At which strain along [111] under uniaxial stress does the volume per atom of GaP (zinc blende) reach 19.94 Å³, within 0.02 Å³? Calculations with LDA in GPAW answer this. Runs are possible only at -2, -1, 0, +1 and +2 %.

The first run, at +1 %, gives 20.18 Å³.
It is known that stretching a crystal usually gives it more volume. As the value so far is too high, 0 % is chosen next and yields 20.07 Å³.
The last two runs give a linear estimate of about −1.2 %, so the next run is at −1 %, the nearest available setting. It gives 19.95 Å³.
The tolerance is met, which completes the search after three runs.